Search over biaxial strain in the (100) plane for GeSnTe2 (P4/mmm). Goal: volume per atom 28.06 Å³ ± 0.06 Å³. Each run uses PBEsol in GPAW. The available settings are limited to -1, 0, +1 and +2 %.

The first run, at 0 %, gives 28.37 Å³. The value is too high. Since stretching a crystal usually gives it more volume, the next setting is −1 %, which gives 28.05 Å³.

The target is 28.06 Å³, and this result is within tolerance. The search ends after two runs. Exactly 28.06 Å³ corresponds, by interpolation, to about −0.97 %.